For Ge (diamond), the thickness of a hydrogen-capped film with (001) faces is to be found at which the minimum direct gap comes to 1.070 eV ± 0.040 eV. Each setting is calculated with PBEsol in GPAW 26.7.0. We can perform runs at 5.7, 7.1, 8.5 and 10 Å, but at no other settings.

The first run, at 5.7 Å, gives 1.833 eV. The value obtained at the extreme setting used first is too high. This leaves only the settings on one side to be examined, beginning with 7.1 Å, for which the calculation gives 1.472 eV. The last step was not yet far enough. The next setting, 10 Å, lies beyond it and gives 1.089 eV. With this the target of 1.070 eV is met within the tolerance, and the search is complete.